**Finding a crystal with a target elastic constant C11 among crystals that contain zinc**

Which of 14 crystals that contain zinc has an elastic constant C11 of 81 GPa, within 9 GPa? We calculate the elastic constant C11 for one candidate at a time, with SevenNet-l3i5 in SevenNet 0.13.0.

Here is the formation energy of each candidate, as found in earlier calculations.

```
candidate    structure  formation energy (eV/atom)
Zn4SiGeO8          I-4                      −1.789
Ba3ZnP2O        P4/mmm                      −1.289
ZnIn2SiO6          R-3                      −1.745
ZnCdGeSnO6          R3                      −1.459
Zn3Te2Se        P6_3mc                      −0.530
TiZn3       Cu3Au type                      −0.225
Zn4AlInO7     P6_3/mmc                      −1.763
Zn3Co         P4_2/mnm                      −0.072
Mg5Zn2O7        I4/mmm                      −2.304
Zn4CdTe4Se         R3m                      −0.498
Zn5SnTe6          P3m1                      −0.416
CaZn3O4           P3m1                      −1.728
Y6ZnAg           P-6m2                      −0.045
MgZnCdS3          P3m1                      −0.940
```

In earlier results for crystals that contain zinc, the elastic constant C11 mostly falls as the formation energy rises, so a higher formation energy points to a lower elastic constant C11. This guides our choice.

The calculation for Zn5SnTe6, the first candidate, gives 59 GPa. This lies below the target. A crystal with a lower formation energy comes next, namely Zn4CdTe4Se (−0.498 eV/atom), and the result is 71 GPa. The result is below the target, so we move to a lower formation energy. The crystal Zn3Te2Se, at −0.530 eV/atom, gives 74 GPa. That is close enough to the target of 81 GPa, so this crystal is the answer.